The question was at which biaxial strain in the (001) plane the in-plane stress of Ti2NbVO8 (Cm) would reach 5.86 GPa, within 0.60 GPa. Calculations with PET-OMat-S+D3(BJ) in UPET were used to answer it. Calculations could be performed at -2, -1, +1 and +2 %, and at these settings alone.

The value obtained in the first run, at -2 %, was -6.76 GPa. The current result was too low. As more stretching needs more tensile stress, the setting was moved to +1 %, where the value came out at 3.17 GPa. A straight line through the two most recent runs met the target at roughly +1.8 %. Since +2 % was the nearest available setting, it was taken next. It gave 6.17 GPa. This result met the target of 5.86 GPa within the tolerance, which ended the search after three runs.